Which of the films with (11-20) faces that contain arsenic has the wanted minimum direct gap

Our search covers 16 films with (11-20) faces that contain arsenic. The target is a minimum direct gap of 0.72 eV with a tolerance of 0.05 eV. Each step is one calculation with PBEsol in Quantum ESPRESSO. Earlier calculations provide a useful starting point. The table lists the mean nearest-neighbour distance of every candidate.

| candidate | crystal structure | film | mean nearest-neighbour distance (Å) |
|---|---|---|---|
| AlGaAsN(11-20) | R3m | 7.0 Å | 2.02 |
| AlAs(11-20) | wurtzite | 18.0 Å | 2.44 |
| Ga2AsN(11-20) | P3m1 | 5.4 Å | 2.04 |
| Cd2AsBr(11-20) | P3m1 | 6.2 Å | 2.67 |
| Mg2AsI(11-20) | P3m1 | 6.2 Å | 2.63 |
| In5Sb2As3(11-20) | R3m | 8.9 Å | 2.66 |
| GaInSbAs(11-20) | R3m | 8.6 Å | 2.54 |
| Ga3AsP2(11-20) | P3m1 | 3.9 Å | 2.31 |
| In2AsN(11-20) | P3m1 | 3.9 Å | 2.18 |
| GaIn4SbAs4(11-20) | R3m | 8.6 Å | 2.59 |
| GaTlAsP(11-20) | P3m1 | 10.2 Å | 2.45 |
| GaInAsN(11-20) | P3m1 | 3.7 Å | 2.03 |
| In4AsP2N(11-20) | R3m | 4.0 Å | 2.34 |
| In2AsP(11-20) | R3m | 6.3 Å | 2.57 |
| AlGa3As3P(11-20) | R3m | 4.0 Å | 2.36 |
| In5As3P2(11-20) | R3m | 4.2 Å | 2.54 |

A trend from earlier results guides the choice. Among films with (11-20) faces that contain arsenic, those whose mean nearest-neighbour distance is larger mostly have a minimum direct gap that is smaller.

The search opens with Cd2AsBr(11-20), whose minimum direct gap turns out to be 0.41 eV. That is too low, so next we pick a crystal with a smaller mean nearest-neighbour distance: GaInSbAs(11-20), at 2.54 Å. It gives 0.84 eV. A straight line through the last two results puts the target at a mean nearest-neighbour distance of about 2.58 Å. Of the crystals left, GaIn4SbAs4(11-20) comes nearest, with 2.59 Å. It gives 0.83 eV. Too high. To bring the value down, we move to a larger mean nearest-neighbour distance. The next candidate is Mg2AsI(11-20) with 2.63 Å, and it gives 0.91 eV. This is a setback. Mg2AsI(11-20) lands further from the target, contrary to the rule of thumb, which shows that the mean nearest-neighbour distance is not the only factor. We keep searching. We are above the target, so the next crystal should have a larger mean nearest-neighbour distance. In5Sb2As3(11-20) fits, with 2.66 Å, and gives 0.74 eV. We stop at In5Sb2As3(11-20). Its value of 0.74 eV meets the target of 0.72 eV, after five runs in total.